Tuning the minimum direct gap of Ca3BN3 (P4/mmm) by thickness of a film with (110) faces

For Ca3BN3 (P4/mmm), we need the thickness of a film with (110) faces at which its minimum direct gap comes to 0.929 eV within 0.010 eV. We find it with PBEsol runs in Quantum ESPRESSO 7.5. The available settings are 5, 7.5, 10 and 12.5 Å, and runs are limited to these.

The first run, at 10 Å, gives 0.770 eV. Too low so far. To find the right direction, a second run at 12.5 Å is made, giving 0.707 eV.

That step went the wrong way, so the next run is at 5 Å, on the other side. It gives 0.934 eV. The target of 0.929 eV is thus met within the tolerance after three runs.